At what strain along a shortest lattice vector under uniaxial stress does the density of states near the Fermi level of TiBr3 (single layer) reach 0.58 states/eV per atom, to within 0.01 states/eV per atom? We answer this with calculations using PBEsol in Quantum ESPRESSO. Runs are available at -1.5, -0.75, 0, +0.75 and +1.5 % only, so the answer must be sought among these settings.

Starting at 0 %, the result is 0.52 states/eV per atom.

The value is below the target. One run alone does not show the direction to move in, so we try -0.75 % next and obtain 0.50 states/eV per atom.

From a linear estimate, about +2.25 % should hit the target. The closest available setting is +1.5 %, and its result is 0.57 states/eV per atom.

That result is close enough to the target of 0.58 states/eV per atom, and the search ends after three runs.

The runs described above are listed in the table below, in the order in which they were carried out.

```
strain (%)	DOS within 0.2 eV of the Fermi level (states/eV per atom)
0	0.52
-0.75	0.50
1.5	0.57
```